This section searches for the biaxial strain in the (0001) plane that brings the mean nearest-neighbour distance of Ga4C3 (R-3m) to 2.002 Å, within 0.002 Å. All runs use r2SCAN in the unnamed code. For this question, the available settings are -1.6, -0.8, 0, +0.8 and +1.6 %, and we cannot compute any values in between.

At −1.6 %, our first run yields 1.988 Å. So far the result is too low. We know that stretching a crystal usually moves its atoms apart. This points to −0.8 %, which yields 1.998 Å. The last change helps but falls short, so the next run goes further, to +0.8 %. It yields 2.015 Å. With the target enclosed by the runs at −0.8 % and +0.8 %, we move to 0 % between them and find 2.008 Å. The target of 2.002 Å lies between the results for −0.8 % and 0 %, two neighbouring settings, but neither result falls within the tolerance. The closest is −0.8 %, with 1.998 Å. A straight line between the two results reaches the target at about −0.48 %.